For GaAl3N4 (Pm), the biaxial strain in the (010) plane was sought at which the calculated in-plane stress equals 4.496 GPa within 0.800 GPa. All runs used PBEsol in the unnamed code. At -2, -1, +1 and +2 %, and at no other setting, runs could be performed.

At -1 %, the initial value is -3.947 GPa. It is known that more stretching needs more tensile stress. With the current value too low, +2 % is chosen next and yields 7.828 GPa. A linear estimate from the last two points puts the target near +1.2 %, so the next run is at +1 %, the closest available setting. It yields 3.947 GPa. That is close enough to 4.496 GPa, and the search concludes after three runs.